Target: density of ZrHfSe2O2 (Pmm2) equal to 6.75 g/cm³, within 0.02 g/cm³. The pressure needed is found from PBEsol calculations in CP2K. The available settings are limited to 0, 2, 4, 6 and 8 GPa.

Run 1, at 0 GPa: 6.49 g/cm³.

Result so far: too low. It is known that pressure raises the density. Accordingly, 4 GPa was run next and gave 6.74 g/cm³.

This falls within the tolerance, so no further settings were tried.